## The share of Ga replaced by Al required for a given volume per atom of Ga4As3N (I-42m)

This entry determines the share of Ga replaced by Al at which Ga4As3N (I-42m) attains a volume per atom of 19.715 Å³, within a tolerance of 0.040 Å³. The calculations use PBE and were run in VASP. Calculations can be performed only at the following settings: 0, 25, 50, 75 and 100 %.

The search begins at 0 %, where the value obtained is 20.077 Å³. The search began at a setting at the edge of the range, where the value proved too high. This leaves settings on a single side, of which 25 % comes next. Its result is 19.893 Å³. A straight line through the last two runs reaches the target at about 49 %. The nearest available setting is 50 %, which gives 19.724 Å³. The result is thus close enough to the target, and the search is complete after three runs.